At which biaxial strain in the (0001) plane does the mean nearest-neighbour distance of Ti2ZnGeO6 (R3) reach 1.9086 Å, within 0.0009 Å? Calculations with r2SCAN in the unnamed code answer this. Calculations are available only at the following settings: -3, -2, -1 and 0 %.

At -3 %, the result is 1.9064 Å. The value so far is too low. Since stretching a crystal usually moves its atoms apart, the next run moves to -1 %, which gives 1.9152 Å. The target lies between the results at -3 % and -1 %, so -2 % comes next. It gives 1.9110 Å. Neither -3 % nor -2 % gives a result within the tolerance, although the target of 1.9086 Å falls between them and no setting lies in between. Of the two, -3 % comes closer, with 1.9064 Å. A straight line through both results meets the target at roughly -2.5 %.

The runs described above are gathered here, with the earliest first.

```
strain (%)  mean nearest-neighbour distance (Å)
-3                                       1.9064
-1                                       1.9152
-2                                       1.9110
```